# How the biaxial strain in the (100) plane is chosen to give ZrNiSi2 (Pmc2_1) a wanted density

For ZrNiSi2 (Pmc2_1), a density of 5.626 g/cm³ is wanted, with a tolerance of 0.004 g/cm³. The biaxial strain in the (100) plane is changed from run to run, and the density is calculated each time with r2SCAN in VASP. The choice of settings is limited, since a run can be set up only at 0, +0.5, +1 and +1.5 %.

The first run is made at +1 %, and a value of 5.653 g/cm³ is obtained.

The result obtained so far is too high. This can be corrected by using the fact that stretching a crystal usually lowers its density. On that basis +1.5 % is chosen, giving 5.623 g/cm³.

The target is therefore met within the tolerance, and the search ends here after two runs.

For exactly 5.626 g/cm³, a setting of about +1.450 % would be needed, if the runs are interpolated.